This memo records a search for the biaxial strain in the (0001) plane at which MoSeS (P6_3mc) reaches a mean nearest-neighbour distance of 2.4610 Å, give or take 0.0009 Å. All runs use PBE+D3(BJ) in VASP. Only the following settings can be run: 0, +0.8, +1.6 and +2.4 %.

A first calculation at +1.6 % yields 2.4552 Å.

Status: the value is too low. From physics, stretching a crystal usually moves its atoms apart. I therefore ran +2.4 % next, which returned 2.4612 Å. This is close enough to the target of 2.4610 Å, and the search ends after two runs.